The task is to find the strain along [100] under uniaxial stress at which the density of Ga2AsP (Cmm2) reaches 4.86 g/cm³, within 0.01 g/cm³. We answer this with PBEsol calculations in VASP 6.6.1. You can pick from -3, -2, -1 and 0 %, and no other settings are possible for the runs.

Starting at 0 %, we obtain 4.78 g/cm³. It helps to remember that stretching a crystal usually lowers its density. Our value is too low, so −1 % is the next setting on the right side, and it gives 4.80 g/cm³.

Still short of the target, though moving the right way. At −2 %, further along, the result is 4.83 g/cm³. A linear estimate from the last two runs points to about −3.0 %. We take −3 %, the closest available setting, and get 4.86 g/cm³. That is close enough to 4.86 g/cm³, and the search ends after four runs.